Determination of the thickness of a film with (010) faces that gives SrCl2 (Pnnm) a prescribed band gap

This entry determines the thickness of a film with (010) faces at which SrCl2 (Pnnm) attains a band gap of 5.01 eV, within a tolerance of 0.01 eV. The calculations use PBEsol and were run in Quantum ESPRESSO 7.5. It should be understood that results can be obtained solely at 6.6, 10, 13.3 and 16.6 Å.

Starting at 13.3 Å, one obtains 5.03 eV. The result lies above the target. To establish which way to move, a second run is made at 6.6 Å, yielding 5.15 eV. Moving in the opposite direction, the next run is made at 16.6 Å. It gives 5.01 eV. This value lies within the tolerance, so no further runs are needed.